We look for the strain along [11-20] under uniaxial stress at which MgZnO2 (P3m1) has a transverse strain of 1.12 %, within 0.10 %. The runs use PBEsol in the unnamed plane-wave code. The search is limited to -3, -1.5, +1.5 and +3 %. Runs at other settings are not possible.

Starting at +3 % yields -1.18 %. The value so far is too low. Since a crystal that is stretched in one direction usually shrinks across it, the next setting is +1.5 %. It gives -0.57 %. From the last two runs, a straight line hits the target at roughly -2.7 %. At -3 %, the closest setting, the result is 1.06 %. That is close enough to 1.12 %. The search stops after three runs.

All runs described above are listed here in order.

| strain (%) | transverse strain (%) |
|---|---|
| 3 | -1.18 |
| 1.5 | -0.57 |
| -3 | 1.06 |